The aim is to locate the biaxial strain in the (001) plane for which the density of LiNbSO2 (Cc) comes to 4.12 g/cm³ within 0.01 g/cm³, using PBEsol in VASP. Keep in mind that the available settings are limited to 0, +0.75, +1.5 and +2.25 %.

The first run, at +0.75 %, gives 4.09 g/cm³. At this point the result is too low. We know that stretching a crystal usually lowers its density, so the search moves to 0 %, and that run gives 4.12 g/cm³. That falls within the tolerance, so no further runs are needed.